Calculations with HSE06 in the unnamed code determine at which share of Pt replaced by Cu the maximum zone-centre vibration frequency of Cd2Pt (antifluorite) reaches 151.26 cm⁻¹ within 0.80 cm⁻¹. Computations were restricted to 0, 25, 50, 75 and 100 %.

A first run at 50 % gives 156.57 cm⁻¹. This is too high, and one run does not show which way to go, so a second run is made at 100 %. It gives 166.19 cm⁻¹. A straight line through the last two runs reaches the target at about 22 %. The nearest available setting, 25 %, gives 151.70 cm⁻¹. The target of 151.26 cm⁻¹ is thus met within tolerance, after three runs.